## Which strain along [001] under uniaxial stress gives Si2Ge (I-4m2) the wanted volume per atom

The target is a volume per atom of 20.63 Å³ for Si2Ge (I-4m2), within 0.02 Å³, and the setting to find is the strain along [001] under uniaxial stress. The runs used PET-OMAD-S in UPET. Settings other than -2, -1, 0, +1 and +2 % cannot be run.

I started at +2 %, which gives 20.96 Å³. The value so far is too high. Since stretching a crystal usually gives it more volume, the next run was 0 %, which gave 20.79 Å³.

A straight line through the last two runs reaches the target at about -1.9 %. The nearest available setting is -2 %, which gives 20.64 Å³. That is within the tolerance of the target, so the search ends here.